# A crystal with a chosen density among crystals of three elements

Finding which of the 11 crystals of three elements has a density of 5.509 g/cm³, within 0.100 g/cm³, meant calculating the candidates one after the other, which I did with PET-MAD-S 1.6 in UPET 0.3.1. I started from the known mean atomic mass of each candidate, listed in the table below.

| candidate | structure | mean atomic mass (u) |
|---|---|---|
| MgCuSe2 | Pmn2_1 | 61 |
| Cs2HgTe2 | Pbam | 144 |
| GeSb2Te4 | R-3m | 118 |
| Ge4SnC | P3m1 | 70 |
| Rb2PtCl6 | Fm-3m | 64 |
| CuAgSn8 | C222 | 112 |
| Ni2PI | Cm | 69 |
| Ga2AsN | F-43m | 57 |
| Cd5SeS4 | Immm | 77 |
| YGaAs2 | P-4m2 | 77 |
| Ge2Pb9C | P3m1 | 169 |

Among crystals of three elements, a higher mean atomic mass has mostly gone with a higher density in earlier results, which helped decide which candidate to try. To begin with I took Cd5SeS4, which gave 6.162 g/cm³. Being too high, the result pointed to a crystal with a lower mean atomic mass. That was Ga2AsN, at 57 u, with a result of 5.573 g/cm³. That matches 5.509 g/cm³, so this crystal is the one the search was after.